### Finding the strain along [100] under uniaxial stress that gives ReW2MoS8 (Pmm2) a chosen density

I want to find the strain along [100] under uniaxial stress at which ReW2MoS8 (Pmm2) has a density of 7.22 g/cm³, within 0.01 g/cm³. For this I use PBE+D3(BJ) in the unnamed code. For this question I work with the settings -0.75, 0, +0.75 and +1.5 % only, because those are the ones at which a run can be done.

I begin at 0 %, which gives 7.25 g/cm³. The value so far is too high. Since stretching a crystal usually lowers its density, I move to +0.75 %, which gives 7.22 g/cm³. The result lies within the tolerance of the target, so I am done after two runs.